The task is to find the biaxial strain in the (001) plane at which TiCd (P4/nmm) has a density of 7.017 g/cm³, to within 0.008 g/cm³. The calculations use rev-vdW-DF2 in VASP. The choice of settings is limited to 0, +1, +2 and +3 %.

At 0 %, the first calculation yields 7.139 g/cm³.

So far the result is too high. We know that stretching a crystal usually lowers its density. This points to +2 % as the next setting, which gives 7.019 g/cm³.

This meets the target of 7.017 g/cm³ within the tolerance, and the search stops.